# Locating the strain along [100] under uniaxial stress at which Al3B5N8 (Cm) attains a given band gap

Using PBEsol+D3(BJ) in SIESTA, we determined the strain along [100] under uniaxial stress required for the band gap of Al3B5N8 (Cm) to equal 3.18 eV within 0.01 eV. Prior to these calculations, all structures were relaxed with r2SCAN. Runs are available at -2, -1, 0, +1 and +2 % and at no other settings.

At +2 %, the initial run gave a value of 3.20 eV. An extreme setting was used for the first run, and its value exceeded the target. The remaining candidates therefore all lay to one side of it. Moving to +1 % gave 3.18 eV. With this value inside the tolerance, the search was concluded.